Choosing the pressure for a target density in Mg5ZnO6 (Cmmm)

We want to know at what pressure the density of Mg5ZnO6 (Cmmm) comes to 4.233 g/cm³, give or take 0.010 g/cm³. To find out, we run rigid-ion Morse in LAMMPS. Runs can only be done at the following settings: 0, 4, 8 and 12 GPa.

We start at 0 GPa and get 4.143 g/cm³.

A value that is too low has to be corrected, and because pressure raises the density, the correction means going to 4 GPa. That run gives 4.236 g/cm³. That is close enough to 4.233 g/cm³, and the search ends after two runs.